At which pressure the density of Ga (diamond) reaches 4.90 g/cm³, within 0.06 g/cm³, is determined below by a series of PBE calculations in the unnamed plane-wave code. The available runs are restricted to the settings -2, -1, 0, 0.3, 0.7, 1.5, 3, 5, 7.5 and 10 GPa.

The initial run is made at 0 GPa and gives 4.55 g/cm³. The last value was too low. Because pressure raises the density, the search continued at 3 GPa, where the value is 4.89 g/cm³. The result agrees with the target of 4.90 g/cm³ within the tolerance, so no further run is needed.